Target effective hole mass of W3MoSe8 (P-6m2): scan over biaxial strain in the (0001) plane

Calculations with PBEsol in CP2K were used to find the biaxial strain in the (0001) plane giving W3MoSe8 (P-6m2) an effective hole mass of 0.93 mₑ, within 0.01 mₑ. The structures used here came from an earlier relaxation with PBE+D3(BJ). Runs were possible only at the following settings: -1, -0.5, 0, +0.5 and +1 %.

At 0 %, the first run gave 0.86 mₑ. The result fell short of the target, but a single run gave no direction. A second run at +1 % gave 0.81 mₑ. From the last two runs, a linear estimate pointed to about -1.40 %. At -1 %, the nearest setting available, the result was 0.93 mₑ. The result fell within the tolerance, and no further runs were needed.